## Screening crystals that contain hydrogen by band gap

We want to find, among 9 crystals that contain hydrogen, a crystal whose band gap is 0.46 eV, allowing 0.10 eV. The band gap is calculated for one candidate after another with LAK in VASP 6.6.1. For the structures themselves we relied on a previous relaxation with PBE+D3(BJ).

For every candidate we already have the mean atomic mass, and the table gives it.

| candidate | mean atomic mass (u) |
|---|---|
| TaNbH2S6 (R3) | 47 |
| TaNbH2Se6 (R3) | 75 |
| AgSbH4O4 (P2/m) | 30 |
| AgBiH4O4 (P2/m) | 38 |
| ZrV2H2O6 (P-3m1) | 26 |
| Ba2SnPbH8 (P4mm) | 51 |
| LiGaH4O4 (P2/m) | 14 |
| TaNbH2O6 (R3) | 37 |
| GaAgH4O4 (P2/m) | 25 |

For crystals that contain hydrogen, earlier results suggest that where the mean atomic mass is higher, the band gap is mostly smaller. That points us toward the next candidate.

We start with TaNbH2Se6, which gives 0.00 eV. The result falls short of the target. Next comes Ba2SnPbH8, with a lower mean atomic mass of 51 u, and it gives 0.48 eV. This crystal satisfies the requirement, and we can stop after two runs.